# Determining the share of Cd replaced by Mg that yields a target mean nearest-neighbour distance in Cd3Se2S (Cmc2_1)

Calculations with LDA in SIESTA 5.4.2 are used to find the share of Cd replaced by Mg at which the mean nearest-neighbour distance of Cd3Se2S (Cmc2_1) matches 2.498 Å, with a tolerance of 0.003 Å. Runs were possible at 0, 33.3, 66.7, 83.3 and 100 % only, and the discussion below is confined to these settings.

As a starting point, the calculation at 0 % gives 2.536 Å. An extreme setting was chosen for the first run, and the result exceeds the target. Consequently the search is confined to one side of the range. The next run, at 33.3 %, returns 2.496 Å. This lies within the tolerance, and the search therefore ends after two runs.